Which of these 13 crystals that contain lithium has a formation energy of -2.428 eV/atom, within 0.100 eV/atom? Each candidate is calculated in turn, with SevenNet-l3i5 in SevenNet 0.13.0. The table lists the mean nearest-neighbour distance of each candidate. The values come from earlier calculations.

| candidate | structure | mean nearest-neighbour distance (Å) |
|---|---|---|
| Li4Fe3MoP4 | Amm2 | 2.377 |
| Li4Al3GaO8 | P1 | 1.840 |
| Ca3LiRuO6 | R-3c | 2.100 |
| LiMg | CsCl type | 2.970 |
| Li3P | P6_3/mmc | 2.482 |
| Li4ZrTiO6 | C2 | 2.031 |
| LiGaO2 | Cmmm | 1.895 |
| LiBeAs | P4/nmm | 2.447 |
| LiTlFe2 | P6_3/mmc | 2.551 |
| LiTaGeO5 | Pnma | 1.825 |
| Li2Ag2Sn2Sb3As | Fmm2 | 2.701 |
| Li7InO4 | C2/m | 1.879 |
| LiBTe2 | P3m1 | 2.362 |

The choice rests on earlier results for crystals that contain lithium. In these, the mean nearest-neighbour distance and the formation energy mostly rise together.

The first candidate is Li2Ag2Sn2Sb3As. Its formation energy comes out at -0.190 eV/atom. Since the result is too high, the next candidate has a smaller mean nearest-neighbour distance. This is Li4ZrTiO6, with 2.031 Å. Its result: -2.658 eV/atom. Draw a straight line through the last two results. The target falls at a mean nearest-neighbour distance of roughly 2.093 Å. Next: Ca3LiRuO6, with 2.100 Å. It gives -2.253 eV/atom. The search ends without a match. The results so far and the search rule place the wanted mean nearest-neighbour distance between 2.031 Å and 2.100 Å. No untried candidate has a mean nearest-neighbour distance in that range. The closest result was that of Ca3LiRuO6, at -2.253 eV/atom.